### Picking one of the films that contain tungsten by its surface energy

The search runs over 14 films that contain tungsten. The target surface energy is 2.23 J/m², within 0.04 J/m². One candidate at a time gets an EAM calculation in LAMMPS 22 Jul 2025.

First, the known values. Earlier calculations give each candidate's mean nearest-neighbour distance, as listed here.

```
candidate       crystal structure    film  mean nearest-neighbour distance (Å)
TaW2Mo2(010)                 Fmm2   6.8 Å                                 2.73
TiW(100)                     Cmmm  11.0 Å                                 2.76
TaW(010)                     Cmmm   6.9 Å                                 2.76
TaW6(001)                    C2/m  14.0 Å                                 2.73
W6Mo(11-20)                   R-3   6.0 Å                                 2.68
TaW2(010)                    Fmmm   4.6 Å                                 2.72
ReW4(0001)                   R-3m  13.6 Å                                 2.68
WMo(110)                CsCl type   4.4 Å                                 2.68
AuW(110)                CsCl type  13.6 Å                                 2.79
Ta2W(100)                    Fmmm   9.7 Å                                 2.75
W3Mo2(100)                   C2/m  19.2 Å                                 2.71
Ti2TaW3(11-20)               P3m1   4.5 Å                                 2.75
Ta2W3Mo(010)                 Cmm2   9.1 Å                                 2.74
Ta3WMo2(010)                 Amm2   4.8 Å                                 2.72
```

Earlier results for films that contain tungsten show a trend. Those with a larger mean nearest-neighbour distance mostly have a lower surface energy. We use this to guide the choice.

The first candidate is W3Mo2(100). Its surface energy comes out at 3.01 J/m². The result is too high, so the next mean nearest-neighbour distance should be larger. TiW(100) has 2.76 Å. It gives 2.25 J/m². This meets 2.23 J/m² within the tolerance. So the search has found its crystal.